The elastic constant C33 is to be 308.33 GPa, within 10.00 GPa, for one of 11 crystals that contain potassium. Candidates are calculated singly with MACE-MPA-0, using MACE. The following table lists the formation energy for each candidate, taken from earlier calculations.

<table>
<tr><th>candidate</th><th>structure</th><th>formation energy (eV/atom)</th></tr>
<tr><td>KCrS2</td><td>R-3m</td><td>-0.942</td></tr>
<tr><td>KLiTa2O6</td><td>R3</td><td>-2.795</td></tr>
<tr><td>KLi2PS4</td><td>I-42m</td><td>-0.977</td></tr>
<tr><td>KScTi2O6</td><td>P4/mmm</td><td>-2.932</td></tr>
<tr><td>K2Na2Br2O</td><td>I4/mmm</td><td>-1.500</td></tr>
<tr><td>KLaRu2O6</td><td>P4/mmm</td><td>-1.842</td></tr>
<tr><td>KGdSn2O6</td><td>P4/mmm</td><td>-2.189</td></tr>
<tr><td>KLaTi2O6</td><td>P4/mmm</td><td>-3.201</td></tr>
<tr><td>KLiNb2O6</td><td>R3m</td><td>-2.575</td></tr>
<tr><td>KYTi2O6</td><td>P4/mmm</td><td>-3.122</td></tr>
<tr><td>KLaNb2O6</td><td>P4/mmm</td><td>-2.819</td></tr>
</table>

Among crystals that contain potassium, a higher formation energy has mostly gone with a lower elastic constant C33 in earlier results, and we use this to choose.

First, KScTi2O6: 401.39 GPa. Above target, so the next candidate has a higher formation energy. This is KGdSn2O6, at -2.189 eV/atom, giving 305.05 GPa. The target of 308.33 GPa is met by KGdSn2O6 (305.05 GPa), after two runs.